# Finding the pressure that gives CaF2 (fluorite) a specified minimum direct gap

At which pressure does the minimum direct gap of CaF2 (fluorite) come to 10.284 eV, within 0.030 eV? Calculations with HSE06, carried out in VASP, are used to answer this. All calculations use crystal structures that had previously been relaxed with PBEsol. A run may be performed at each of the settings 0, 2, 4 and 8 GPa, but at no other setting.

At 2 GPa, the first calculation yields 9.906 eV.

This is below the target. To learn which way to go, a second run is made at 0 GPa, which gives 9.762 eV.

Drawing a straight line through the last two points puts the target near 7.2 GPa. The next run is therefore made at 8 GPa, the nearest available setting, and gives 10.279 eV.

This result is acceptable within the tolerance, which ends the search.